For WSiGe (Cmmm) we ask which biaxial strain in the (001) plane gives a strain normal to the plane of −0.845 % within 0.080 %. The answer comes from a series of PBE calculations carried out in VASP. Only -2.4, -1.2, +1.2 and +2.4 % can be chosen as settings for a run.

We start at +1.2 % and obtain −0.410 %. So far the result is too high. We know that a crystal that is stretched in a plane usually gets thinner across it, and this tells us which side to move to. The next setting is +2.4 %, and it gives −0.807 %. So the answer is +2.4 %, giving −0.807 %. It took two runs to get there.